Screening crystals of space group Pmmm that contain gallium for a target density

Among 11 crystals of space group Pmmm that contain gallium, the aim is to find a crystal with a density of 10.2 g/cm³, within 0.2 g/cm³. Each candidate is calculated in turn, using PET-OMat-S in UPET.

Already known for every candidate, the mean atomic mass is given in the following table.

<table>
<tr><th>candidate</th><th>mean atomic mass (u)</th></tr>
<tr><td>Nb2GaRh</td><td>89.6</td></tr>
<tr><td>Al3GaAu2</td><td>90.8</td></tr>
<tr><td>MnZnGaCoN</td><td>52.6</td></tr>
<tr><td>Zn2GaInNi4</td><td>68.8</td></tr>
<tr><td>HfVGa4</td><td>84.7</td></tr>
<tr><td>Mn2AlGa</td><td>51.6</td></tr>
<tr><td>HfNbGa4</td><td>91.7</td></tr>
<tr><td>ScZrGa2</td><td>68.9</td></tr>
<tr><td>Ti2AlGa</td><td>48.1</td></tr>
<tr><td>GaCu2Ag3Pd2</td><td>91.7</td></tr>
<tr><td>HfTaGa4</td><td>106.4</td></tr>
</table>

Among crystals of space group Pmmm that contain gallium, earlier results show that those with a higher mean atomic mass mostly have a higher density. This guides the choice of the next candidate.

The search starts with Zn2GaInNi4, and the calculation gives 8.8 g/cm³. Since the result lies below the target, a crystal with a higher mean atomic mass is taken next: HfVGa4, at 84.7 u, which gives 8.5 g/cm³. Contrary to the rule of thumb, HfVGa4 lands further from the target, so the mean atomic mass cannot be the only factor. The search goes on. With the last result too low, HfTaGa4 is chosen next for its higher mean atomic mass of 106.4 u. Its calculation gives 10.2 g/cm³. This crystal satisfies the target within the tolerance, which ends the search after three runs.